Among 10 crystals of two elements, one was sought whose Fermi velocity came to 3.00 ×10⁵ m/s, to within 0.30 ×10⁵ m/s. The candidates were calculated one by one with PBE+SOC, using VASP 6.6.1. The calculations started from structures that had already been relaxed with PBEsol.

The table below lists the mean atomic mass of the candidates, which was known before the search began.

| candidate | mean atomic mass (u) |
|---|---|
| AlPt (I4_1/amd) | 111 |
| NbW2 (I4/mmm) | 154 |
| W2Mo (I4/mmm) | 155 |
| TiN (rock salt) | 31 |
| HfN (rock salt) | 96 |
| NbN (rock salt) | 53 |
| SiGe2 (I4/mmm) | 58 |
| ZrHf3 (Pmm2) | 157 |
| LaPd3 (Cu3Au type) | 115 |
| PtRh (I4_1/amd) | 149 |

For crystals of two elements, earlier work had found that the Fermi velocity tended to be lower when the mean atomic mass was higher. This served as a guide in choosing candidates.

The search began with TiN, which gave 7.24 ×10⁵ m/s.

Too high a value led to HfN, whose mean atomic mass of 96 u was higher. The calculation gave 10.75 ×10⁵ m/s.

For HfN, the value moved away from the target rather than toward it. This showed that the mean atomic mass did not decide everything, and the search was continued. Since the result was too high, the search moved to ZrHf3, a crystal with a higher mean atomic mass of 157 u. Its value was 3.21 ×10⁵ m/s.

The crystal examined last was accordingly the one being looked for.